My aim was to find a crystal among 13 films with (11-20) faces with an electron affinity of 4.22 eV, allowing a deviation of 0.10 eV. Each candidate was calculated separately with HSE06@PBE in GPAW 26.7.0. Before these calculations, I had relaxed the crystal structures with PBEsol.

The table below lists the band gap of each candidate, taken from earlier calculations.

```
candidate,crystal structure,film,band gap (eV)
GaP(11-20),wurtzite,3.8 Å,2.732
MgCd2O3(11-20),P3m1,3.4 Å,3.127
La2SO2(11-20),P-3m1,6.0 Å,3.384
NaBiSe2(11-20),R3m,4.9 Å,2.078
AlAgO2(11-20),R-3m,7.2 Å,2.774
CaPbTeS(11-20),–,"9 Å, S at the surface",2.086
Li2HCl(11-20),R-3m,11.6 Å,4.639
AlP(11-20),wurtzite,5.8 Å,2.027
AlGaPN(11-20),–,"8 Å, N at the surface",0.997
GaBiO3(11-20),R3c,11.0 Å,3.576
CdSe(11-20),wurtzite,8.6 Å,2.371
ZnCdSe2(11-20),P3m1,6.2 Å,2.836
ZnCdHgS3(11-20),P3m1,8.0 Å,2.425
```

Since earlier results for films with (11-20) faces show that a larger band gap mostly means a smaller electron affinity, I used the band gap to decide where to look next.

For NaBiSe2(11-20), the first candidate, I got an electron affinity of 3.76 eV. To bring the result up, I went to AlP(11-20), which has a smaller band gap (2.027 eV). Its result was 4.23 eV. This crystal is the one I was looking for, so the search ended there.